**Selecting among crystals of three elements by minimum direct gap**

This section searches 15 crystals of three elements for a minimum direct gap of 5.23 eV, with a tolerance of 0.20 eV. The calculations use revPBE+D3(BJ) in Quantum ESPRESSO 7.5 and proceed candidate by candidate. Before these calculations, the structures were relaxed with PBEsol.

The table below lists the mean atomic masses of the candidates, which are already known.

```json
[
  {"candidate": "Ba2ZnO3 (C2/c)", "mean atomic mass (u)": 64.7},
  {"candidate": "Mg4Zn3O7 (R3m)", "mean atomic mass (u)": 29.0},
  {"candidate": "AlGa2As3 (I-4m2)", "mean atomic mass (u)": 65.2},
  {"candidate": "BAsO4 (I-4)", "mean atomic mass (u)": 25.0},
  {"candidate": "Zn2SeS (Cm)", "mean atomic mass (u)": 60.4},
  {"candidate": "Mg3Te2S (P-3m1)", "mean atomic mass (u)": 60.0},
  {"candidate": "Ga2CS (R3m)", "mean atomic mass (u)": 45.9},
  {"candidate": "Al6AsP5 (P3m1)", "mean atomic mass (u)": 32.6},
  {"candidate": "RbSbF6 (R-3)", "mean atomic mass (u)": 40.2},
  {"candidate": "GaInO3 (R-3)", "mean atomic mass (u)": 46.5},
  {"candidate": "In4N3Cl3 (Cm)", "mean atomic mass (u)": 60.8},
  {"candidate": "Si2GeN4 (P2_1/m)", "mean atomic mass (u)": 26.4},
  {"candidate": "SiGeO4 (I4_1md)", "mean atomic mass (u)": 27.5},
  {"candidate": "Ga5As3P2 (R3m)", "mean atomic mass (u)": 63.5},
  {"candidate": "AlPO4 (P2_1)", "mean atomic mass (u)": 20.3}
]
```

Among crystals of three elements, a higher mean atomic mass has in earlier results mostly gone together with a smaller minimum direct gap. The search draws on this tendency.

For Al6AsP5, the first candidate, the calculation yields 2.32 eV. The value lies below the target. A lower mean atomic mass is called for, and AlPO4, at 20.3 u, gives 5.78 eV. A linear estimate gives a mean atomic mass of about 22.3 u for the target. Of the candidates left, BAsO4 lies closest, at 25.0 u. It gives 5.14 eV. The result falls within the tolerance around the target. This crystal is therefore the one looked for, found after three runs.